Tuning the minimum direct gap of ZnCdSeS (P3m1) by strain along [0001] under uniaxial stress

For ZnCdSeS (P3m1), the strain along [0001] under uniaxial stress is sought at which the minimum direct gap equals 0.575 eV to within 0.006 eV. The calculations employ PBEsol and were run in VASP. Only the settings -2.4, -1.6, -0.8 and 0 % are open to calculation in the present work.

The initial run was made at -2.4 % and produced 0.688 eV. The first run used the setting at one end of the range, and its value came out too high. That leaves only the settings on one side, so -0.8 % is tried next. It gives 0.616 eV. On a straight-line estimate through the last two results, the target lies at about +0.11 %. The next run was therefore made at 0 %, the nearest possible setting, and gave 0.575 eV. This value agrees with the target of 0.575 eV within the tolerance, and the search ends here.